We want the pressure that brings the lattice parameter a of Cr3Si (Pm-3n) to 4.4378 Å, with a tolerance of 0.0090 Å. To find it, we run calculations with SevenNet-0 in SevenNet at several settings. Only the settings 0, 4, 8 and 16 GPa are open to us, so we work with these.

As a starting point we take 0 GPa, which gives 4.5178 Å. With the result too high, we use a piece of physics: pressure usually shortens the lattice parameters. That puts the next setting at 8 GPa, and the calculation gives 4.4646 Å. The last step went the right way but not far enough, so we go further to 16 GPa. This gives 4.4201 Å. The target of 4.4378 Å lies between the results for 8 GPa and 16 GPa, which are neighbours among the available settings, but neither result is within the tolerance. The closest is 16 GPa, with 4.4201 Å. A straight line between the two results would reach the target at about 12.8 GPa.